### How the thickness of a film with (10-10) faces must be set to reach the wanted electron affinity in BN (wurtzite)

Find the thickness of a film with (10-10) faces that brings the electron affinity of BN (wurtzite) to 1.474 eV within 0.040 eV. Calculations use PBEsol in GPAW 26.7.0. Before these calculations, the structures were relaxed with r2SCAN. Restrict the search to 4.4, 6.6, 8.8 and 11 Å, since these are the only settings at which runs can be carried out.

Starting at 4.4 Å, the calculation gives 1.358 eV. Since the first run was already at an end of the range and came out too low, all remaining settings lie on one side. 6.6 Å is next and gives 1.449 eV. This is within the tolerance of the target, so the search ends here.